# Finding the pressure for a target volume per atom in SiGe3O8 (Immm)

This search concerns SiGe3O8 (Immm) and its volume per atom. The target is 9.014 Å³, with a tolerance of 0.009 Å³. The setting to vary is the pressure, and the runs use rigid-ion Morse in LAMMPS. Runs can be carried out at 0, 1.5, 3, 4.5 and 6 GPa and at no other settings.

The search starts at 0 GPa. The result is 9.147 Å³. At this point the value is too high. The relevant fact is that pressure lowers the volume per atom. This points to 3 GPa as the next setting. The run gives 9.053 Å³. A straight line through the two latest runs suggests about 4.2 GPa. The run is made at 4.5 GPa, the closest available setting. It gives 9.008 Å³. The result falls inside the tolerance. The search is complete.